Goal: find, among 9 crystals that contain oxygen, one with an elastic constant C12 of 78.09 GPa (±4.00 GPa). Each candidate is calculated in turn with LAK in VASP 6.6.1. The formation energy of every candidate is already known from previous calculations:

| candidate | structure | formation energy (eV/atom) |
|---|---|---|
| HfO2 | fluorite | -3.85 |
| ScInO3 | P3m1 | -2.81 |
| ZrO2 | fluorite | -3.76 |
| TiO2 | fluorite | -3.14 |
| BeSeO4 | I-4 | -1.48 |
| BeTeO4 | I-4 | -1.58 |
| SrHfO3 | cubic perovskite | -3.74 |
| SrZrO3 | cubic perovskite | -3.61 |
| PbZrO3 | cubic perovskite | -2.81 |

The choice uses a trend from earlier results for crystals that contain oxygen: where the formation energy is higher, the elastic constant C12 is mostly lower.

HfO2 goes first and gives an elastic constant C12 of 97.99 GPa.

Too high. A higher formation energy should help, so SrZrO3 (-3.61 eV/atom) comes next and yields 79.49 GPa.

That is the one, so no further candidates need to be checked.